For WSiGe (Cmmm) we set out to find the share of Ge replaced by Sn at which its lattice parameter a reaches 4.650 Å, within 0.002 Å, by calculation with SevenNet-l3i5 in SevenNet. Our runs are restricted to 0, 8.33, 12.5 and 25 %, which means any answer must come from among these points.

The first run, at 8.33 %, gave 4.670 Å.

Since the value was above the target and one run alone gave no indication of direction, we tried 12.5 % next and obtained 4.678 Å.

The value moved away from the target, so we went back past the earlier setting to 0 % and obtained 4.649 Å.

This lies within the tolerance, so the search ended here after three runs.